Which of these 10 films with (10-10) faces that contain sulfur has an electron affinity of 4.20 eV, within 0.06 eV? We calculate the electron affinity one candidate at a time with PBEsol in VASP 6.6.1. For each candidate, the mean nearest-neighbour distance is already known from earlier calculations, as listed here.

```
candidate,crystal structure,film,mean nearest-neighbour distance (Å)
GaInS3(10-10),R32,5.5 Å,2.2969
Cd4Se3S(10-10),–,"15 Å, S at the surface",2.5588
ScAl5SeC3S2(10-10),–,"10 Å, Sc at the surface",2.0360
Al5GaSeC3S2(10-10),–,"10 Å, Ga at the surface",2.0199
Pb6SeS5(10-10),P-3m1,7.3 Å,2.7194
CdHgS2(10-10),P6_3mc,7.2 Å,2.4440
Mg3Se2S(10-10),P-3m1,6.6 Å,2.4405
Al6SeC3S2(10-10),–,"10 Å, Al at the surface",2.0131
Cd3Hg3TeSe2S3(10-10),P31m,6.4 Å,2.5163
MgZn3Cd2S6(10-10),P31m,17.6 Å,2.3457
```

The choice follows a trend seen for films with (10-10) faces that contain sulfur. Earlier results show that a larger mean nearest-neighbour distance mostly comes with a larger electron affinity.

1. The first calculation, for Mg3Se2S(10-10), gives an electron affinity of 3.45 eV.
2. Too low. We move to a larger mean nearest-neighbour distance and take Pb6SeS5(10-10), with 2.7194 Å, which gives 4.20 eV.

This is the crystal we were after, found after two runs.